## Screening crystals of space group Cm for a chosen transverse speed of sound

Goal: among 14 crystals of space group Cm, find one whose transverse speed of sound is 1.495 km/s within 0.060 km/s. Calculations use SevenNet-0 in SevenNet, one crystal at a time.

We already have the mean nearest-neighbour distance of every candidate from earlier calculations. The table shows them.

```
candidate   mean nearest-neighbour distance (Å)
Al3GaSe6                                   2.46
K3TaNb2O9                                  2.10
MgZn2Cd2O5                                 2.04
Mg2ZnCd2O5                                 2.04
MgZn2CdO4                                  2.02
Zn3Ga2GeO8                                 1.95
Hg5Te3Se2                                  2.78
MgGeO3                                     1.85
ZrHfGe2O8                                  1.86
AlIn2As3                                   2.58
LuGaO3                                     1.89
Na3Y3Se5S                                  2.87
TiCu4GeSe6                                 2.41
In2Se2S                                    2.57
```

In crystals of space group Cm, a lower transverse speed of sound mostly goes with a larger mean nearest-neighbour distance, according to earlier results. This guides the search.

First candidate: Mg2ZnCd2O5, with 2.565 km/s. Too high. Next is Hg5Te3Se2, whose mean nearest-neighbour distance is larger, at 2.78 Å. The result is 1.041 km/s. Fitting a straight line to the last two results points to about 2.56 Å in mean nearest-neighbour distance. Among those left, In2Se2S is nearest with 2.57 Å. Its result is 1.493 km/s. The result meets the target of 1.495 km/s, so this is our crystal.